Determination of the strain along [11-20] under uniaxial stress at which MgSn2Pb3Se6 (P3m1) attains a target density

The question addressed here was at which strain along [11-20] under uniaxial stress the density of MgSn2Pb3Se6 (P3m1) would equal 6.94 g/cm³ to within 0.01 g/cm³. It was answered with r2SCAN calculations in VASP. The grid of settings comprised -2, -1, 0, +1 and +2 % only.

At +2 %, the initial calculation yielded 6.84 g/cm³. The value obtained so far was too low. Since stretching a crystal usually lowers its density, the next run used 0 %, which gave 6.89 g/cm³.

A straight line through the last two runs reached the target at about −2.0 %. The nearest available setting was −2 %, which gave 6.94 g/cm³. This agreed with the target of 6.94 g/cm³ within the tolerance, and no more runs were needed after three runs.